A target maximum zone-centre phonon frequency without LO shift among crystals of space group R32

Which of 8 crystals of space group R32 has a maximum zone-centre phonon frequency without LO shift of 1124.52 cm⁻¹, within 50.00 cm⁻¹? The maximum zone-centre phonon frequency without LO shift is calculated with GFN1-xTB in tblite 0.8.0 for one candidate at a time.

The table below lists the mean nearest-neighbour distance of every candidate, taken from earlier calculations.

| candidate | mean nearest-neighbour distance (Å) |
|---|---|
| TaRu11 | 2.662 |
| B3PN2 | 1.535 |
| NbRu11 | 2.679 |
| Ru11W | 2.680 |
| Ru11Mo | 2.681 |
| B6PN5 | 1.499 |
| B5SbN6 | 1.524 |
| B6AsN5 | 1.512 |

For crystals of space group R32, earlier results indicate that the mean nearest-neighbour distance and the maximum zone-centre phonon frequency without LO shift mostly move in opposite directions: a larger mean nearest-neighbour distance tends to accompany a smaller value of maximum zone-centre phonon frequency without LO shift. The choice of candidates follows this.

1. The search starts with Ru11Mo, whose maximum zone-centre phonon frequency without LO shift comes out as 193.37 cm⁻¹.
2. The result lies below the target. The search therefore moves to B3PN2, whose mean nearest-neighbour distance is smaller at 1.535 Å, and obtains 1145.65 cm⁻¹.

The crystal therefore meets the requirement, and no further candidate is examined.